# Setting biaxial strain in the (0001) plane to obtain a target volume per atom for Si3Sn (P3m1)

The aim was to find the biaxial strain in the (0001) plane at which the volume per atom of Si3Sn (P3m1) reached 23.07 Å³, within 0.06 Å³. Calculations with r2SCAN in GPAW were used to answer this. Calculations could be carried out only at -2.4, -1.6, -0.8 and 0 %.

The first run, at 0 %, gave 23.50 Å³. Because stretching a crystal usually gives it more volume, a result that was too high indicated which side to search next. The workflow ran -1.6 % and obtained 22.87 Å³.

A straight line through the last two runs reached the target at about -1.09 %. The nearest setting available was -0.8 %, which gave 23.18 Å³. The target of 23.07 Å³ fell between the results of -1.6 % and -0.8 %, two neighbouring settings, and neither result was within the tolerance. The search therefore ended without a match. Of the two, -0.8 % came closest, with 23.18 Å³. Interpolating linearly between the two results gave an estimate of about -1.08 % for the target.